The question is which share of Sc replaced by In brings the shear modulus of ScN (rock salt) to 114.98 GPa within 2.00 GPa. It is answered by runs with r2SCAN in the unnamed plane-wave code. The available settings are limited to 0, 25, 50, 75 and 100 %.

A first calculation at 100 % yields 109.99 GPa. The first run used a setting at one end of the range. Its value was too low. Only settings on one side remain. The next run uses 50 %. It gives 126.55 GPa. The linear estimate from the last two runs is about 85 %. The next run uses the nearest available setting, 75 %, and gives 114.71 GPa. This is within the tolerance. The search ends.